Which of these 10 crystals that contain bromine comes to an effective electron mass of 0.231 mₑ, within 0.010 mₑ? Each is calculated in turn with PBEsol using CP2K 2026.2. Before these calculations, the crystal structures had been relaxed with r2SCAN. The candidates and their minimum direct gaps, as found in earlier calculations, are these:

| candidate | minimum direct gap (eV) |
|---|---|
| Li3BrO (Pm-3m) | 4.26 |
| Rb2SnBr6 (Fm-3m) | 1.13 |
| Y2Br3N (Ibam) | 2.80 |
| NaAsBrN (R3m) | 1.41 |
| Na3YBr6 (Fm-3m) | 3.03 |
| Li3YBr6 (Fm-3m) | 2.93 |
| K3BrO (Pm-3m) | 0.83 |
| LiAuBr2 (R-3m) | 1.00 |
| NaAuBr2 (R-3m) | 0.74 |
| CsAlBr2Cl2 (R3m) | 1.90 |

Previous work on crystals that contain bromine shows that their minimum direct gaps and effective electron masses mostly increase together, which guides the selection.

1. First comes Y2Br3N, whose effective electron mass is 1.174 mₑ.
2. The last value is too high. A smaller minimum direct gap points to K3BrO, at 0.83 eV, which gives 0.336 mₑ.
3. The result is above the target. We turn to NaAuBr2, whose minimum direct gap is smaller at 0.74 eV, and obtain 0.232 mₑ.

With a value this close to the target of 0.231 mₑ, this crystal is the answer, found after three runs.